### Searching crystals that contain barium for a target band gap

Which of these 8 crystals that contain barium reaches a band gap of 3.046 eV, to within 0.100 eV? To find out, we run PBE0 calculations in VASP 6.6.1, one crystal after another. Structure relaxation was done in an earlier step, using LDA. Each candidate's mean atomic mass is available from the outset and is listed below.

```
candidate	structure	mean atomic mass (u)
BaTiO3	Amm2	46.64
BaSe2	C2/c	98.42
BaCuSF	P4/nmm	62.98
BaSrTi2O6	Fm-3m	41.67
BaHf2PbO6	Amm2	79.75
BaCO3	C2/m	39.47
BaCuTeF	P4/nmm	86.87
Ba2Se3S	Pc	90.61
```

Earlier results for crystals that contain barium show that those with a higher mean atomic mass mostly have a smaller band gap. This guides which candidate to try next. To begin, we calculate BaSe2 and obtain 2.082 eV. Below target. Going to a lower mean atomic mass, we calculate BaCuTeF (86.87 u) and get 2.508 eV. Too low, so we pick a candidate with a lower mean atomic mass. BaHf2PbO6 has 79.75 u and gives 5.891 eV. The search ends here without a match. Based on the results so far and the rule that guided the search, the wanted crystal should have a mean atomic mass between 79.75 u and 86.87 u, but none of the untried candidates falls in that range. The closest result came from BaCuTeF, at 2.508 eV.